# Screening crystals of space group P-43m to match a target estimated Vickers hardness

Which of 15 crystals of space group P-43m had an estimated Vickers hardness of 5.6 GPa, within 0.4 GPa? To find out, we calculated the estimated Vickers hardness of one candidate at a time, using PET-MAD-S 1.6 in UPET. We began by looking up the bulk modulus of each candidate, which earlier calculations had already provided. These values are collected here.

| candidate | bulk modulus (GPa) |
|---|---|
| GaIn3As4 | 56.9 |
| Ga3InN4 | 174.7 |
| In4AsN3 | 105.6 |
| Ga4As3N | 81.9 |
| Si7Sn | 78.7 |
| In4P3N | 78.1 |
| Si5Sn3 | 64.7 |
| InB3P4 | 130.1 |
| AlIn3As4 | 58.4 |
| GeSn4C3 | 100.4 |
| Al4P3N | 103.7 |
| In4Sb3P | 47.1 |
| Si3Ge5 | 75.2 |
| GaB3P4 | 140.6 |
| AlGa3P4 | 78.7 |

Among crystals of space group P-43m, a higher bulk modulus had mostly gone together with a higher estimated Vickers hardness in earlier results. This pattern helped us decide which candidate to try.

Our first calculation was for GaB3P4, which gave 16.9 GPa. We were above the target. Following the rule of thumb, we tried In4Sb3P, whose bulk modulus of 47.1 GPa is lower. The result was 3.2 GPa. From a linear estimate through the last two points, the target lay near a bulk modulus of 63.5 GPa. The nearest candidate left was Si5Sn3, with 64.7 GPa. Its result was 5.5 GPa. This crystal met the target of 5.6 GPa within the tolerance, so we stopped.